PET-OMat-S calculations in UPET are used to find the strain along [100] under uniaxial stress at which the mean nearest-neighbour distance of TiFe2O5 (Cmcm) equals 1.9415 Å to within 0.0010 Å. Runs are available at -3, -1.5, 0, +1.5 and +3 % and at no other settings.

The first run, at 0 %, gives 1.9353 Å. The value obtained so far is too low. Since stretching a crystal usually moves its atoms apart, the next run uses +3 %, which gives 1.9497 Å.

At +1.5 %, the available setting closest to the linear estimate of +1.3 % from the last two runs, the result is 1.9418 Å. That is within the tolerance, and the search stops here, after three runs in total.